We want to find the pressure at which Ti5Te4 (I4/m) has a lattice parameter c of 3.654 Å, within 0.006 Å. To find it, we use calculations with PBE, carried out in GPAW. Calculations are available only at the following settings: 0, 2, 4 and 8 GPa.

The first run, at 8 GPa, gives 3.593 Å.

The value so far is too low. Since pressure usually shortens the lattice parameters, the next setting should lie on the side this indicates, so we try 2 GPa. It gives 3.684 Å.

From a straight line through the two most recent results, the target lies at about 4.0 GPa. So the next run is at 4 GPa, the nearest available setting. It gives 3.650 Å.

The search therefore ends after three runs, since the result is within the tolerance.

The following table gathers every run from this section, in the order in which it was performed.

| pressure (GPa) | c (Å) |
|---|---|
| 8 | 3.593 |
| 2 | 3.684 |
| 4 | 3.650 |